Determination of the uniaxial strain along x at which ZnS (wurtzite) attains a specified shortest interatomic distance

The shortest interatomic distance of ZnS (wurtzite) is to be brought to 2.366 Å, within 0.001 Å, by adjusting the uniaxial strain along x. Each run is a PBE calculation in the unnamed code. Calculations are available at the following settings only: 0, +0.6, +1.2, +1.8, +2.4 and +3 %.

Starting at 0 %, one obtains 2.357 Å. Given that stretching a crystal usually moves its atoms apart, a value that is too low points towards +1.2 %. The run at that setting gives 2.364 Å. A straight line through the last two runs reaches the target at about +1.54 %. The nearest available setting, +1.8 %, gives 2.367 Å. That result lies within the tolerance, and the search is complete.